PBEsol calculations in VASP are run on 12 films with (11-20) faces that contain phosphorus, one at a time, until one shows an electron affinity of 4.216 eV within 0.100 eV.

Known band gaps from earlier calculations, one per candidate:

| candidate | crystal structure | film | band gap (eV) |
|---|---|---|---|
| BaSrPI(11-20) | R3m | 4.6 Å | 1.4 |
| GaInP2(11-20) | R3m | 8.0 Å | 1.3 |
| Cd2PI(11-20) | R3m | 6.5 Å | 1.6 |
| GaIn2As2P(11-20) | P3m1 | 8.3 Å | 1.1 |
| Cd2Si2AsP3(11-20) | – | 8 Å, As at the surface | 0.5 |
| Al4GaSb4P(11-20) | R3m | 4.3 Å | 1.4 |
| In2AsP(11-20) | P3m1 | 6.3 Å | 1.1 |
| Ga2AsP(11-20) | R3m | 7.8 Å | 1.0 |
| In2PN(11-20) | P3m1 | 7.6 Å | 0.7 |
| Sr2PH(11-20) | P3m1 | 4.4 Å | 1.5 |
| GaInSbP(11-20) | R3m | 6.4 Å | 0.2 |
| AlIn2P2N(11-20) | P3m1 | 7.7 Å | 0.9 |

Among films with (11-20) faces that contain phosphorus, a larger band gap has mostly gone with a smaller electron affinity in earlier results, and the search uses this.

1. We begin with Cd2Si2AsP3(11-20). Its electron affinity comes out as 4.564 eV.
2. The result lies above the target. A crystal with a larger band gap comes next, In2PN(11-20) (0.7 eV), and gives 4.605 eV.
3. The result for In2PN(11-20) moved away from the target, against the rule of thumb, so the band gap is not all that counts. The search continues. Since the value exceeds the target, we pick AlIn2P2N(11-20), with a larger band gap of 0.9 eV. Its result is 4.449 eV.
4. The value is too high. Moving to a larger band gap, we take Ga2AsP(11-20), whose band gap is 1.0 eV, and obtain 4.137 eV.

That matches the target of 4.216 eV, and the search among the crystals stops here.